We look for the biaxial strain in the (0001) plane that brings the volume per atom of Al2Ga2Ni7 (P-6m2) to 12.296 Å³ (tolerance 0.030 Å³), calculating with PBE in VASP 6.6.1. Runs are restricted to -3, -2, -1 and 0 %, and no other settings can be requested.

A first run at 0 % yields 12.466 Å³.

The value so far is too high. Since stretching a crystal usually gives it more volume, the next setting is -1 %, which gives 12.280 Å³. The result lies within the tolerance, and the search ends after two runs.